The aim is to find the biaxial strain in the (001) plane at which MgSiO3 (C2/m) has a volume per atom of 10.18 Å³, within 0.04 Å³. The runs were made with PET-MAD-S 1.6 in UPET. For this question the available settings are 0, +1.5, +3 and +4.5 %. No other values can be computed.

A first run is made at 0 %. It gives 9.96 Å³. Here the value is too low, and stretching a crystal usually gives it more volume. This points to +1.5 % as the next setting, which yields 10.21 Å³. This meets the target of 10.18 Å³ within the tolerance, and no further runs are needed.